The search seeks, among 10 crystals of space group P4/nmm, one with a transverse speed of sound of 1.4 km/s to within 0.1 km/s, calculating each candidate in turn with PET-OMAD-S in UPET. The mean nearest-neighbour distance of each candidate, known from earlier calculations, is listed below.

| candidate | mean nearest-neighbour distance (Å) |
|---|---|
| CsMgBi | 3.2760 |
| CsLiSe | 2.9494 |
| TaMoN | 2.1771 |
| KLiSe | 2.8493 |
| BaMgSi | 3.0039 |
| HfSiSe | 2.6616 |
| RbCdSb | 3.1766 |
| LaAuSb2 | 3.0341 |
| HfAg | 2.8546 |
| Mg2Ge | 2.6996 |

The choice is guided by earlier results for crystals of space group P4/nmm, in which the transverse speed of sound is mostly lower where the mean nearest-neighbour distance is larger.

1. The first candidate, HfSiSe, gives a transverse speed of sound of 2.9 km/s.
2. Too high, so the search turns to a larger mean nearest-neighbour distance, choosing CsMgBi (3.2760 Å), which gives 1.4 km/s.

The search ends here, as this crystal fulfils the requirement.